### Matching a wanted work function within a set of films with (10-10) faces

Using SIESTA 5.4.2 with AM05, we calculate the work function of 11 films with (10-10) faces one at a time, until one reaches 3.91 eV within 0.05 eV. Earlier calculations provide the mean nearest-neighbour distance of every candidate, which we collect here.

```
candidate,crystal structure,film,mean nearest-neighbour distance (Å)
NiCuSb2(10-10),P-3m1,10.5 Å,2.53
Mn2Fe4Ni3(10-10),–,"10 Å, Mn at the surface",2.41
Fe2Ni(10-10),–,"10 Å, Fe at the surface",2.35
Zr2BC(10-10),R-3m,4.8 Å,2.15
CrPdSbP(10-10),–,"7 Å, P at the surface",2.50
PtTe2(10-10),CdI2 type,10.5 Å,2.67
Fe4Ni3Ru2(10-10),–,"10 Å, Ru at the surface",2.40
CrPdSb2(10-10),–,"7 Å, Sb at the surface",2.69
Zn3SeO2(10-10),–,"8 Å, Se at the surface",2.03
CrPdSiSb(10-10),–,"7 Å, Si at the surface",2.52
CrPdSbAs(10-10),–,"7 Å, As at the surface",2.57
```

To choose among the candidates, we use a trend seen in earlier results for films with (10-10) faces: those with a larger mean nearest-neighbour distance mostly show a larger work function.

For NiCuSb2(10-10), the first crystal we calculate, the work function is 4.31 eV.

This is too high, so we turn to a crystal with a smaller mean nearest-neighbour distance: Fe4Ni3Ru2(10-10), whose mean nearest-neighbour distance is 2.40 Å. It gives 4.62 eV.

The calculation for Fe4Ni3Ru2(10-10) moved away from the target. This shows that the mean nearest-neighbour distance is not the only thing that counts, and we continue. Since the value is too high, the next candidate should have a smaller mean nearest-neighbour distance. We take Zr2BC(10-10), with 2.15 Å, which gives 2.92 eV.

From a linear estimate based on the last two runs, the target should lie at a mean nearest-neighbour distance near 2.30 Å. The closest candidate left is Fe2Ni(10-10), with 2.35 Å. Its result is 3.93 eV.

This is close enough to the target, so we have found the crystal in question.